The biaxial strain in the (0001) plane at which the mean nearest-neighbour distance of Gd2O3 (P-3m1) reaches 2.2989 Å, within 0.0020 Å, was determined from r2SCAN calculations performed with VASP. The available settings are restricted to -1, 0, +1 and +2 %.

A value of 2.3137 Å resulted from the initial run at 0 %. The value obtained so far was too high. Since stretching a crystal usually moves its atoms apart, the search moved to -1 %, which gave 2.2995 Å. Agreement within the tolerance was thereby reached after two runs, and the search was ended.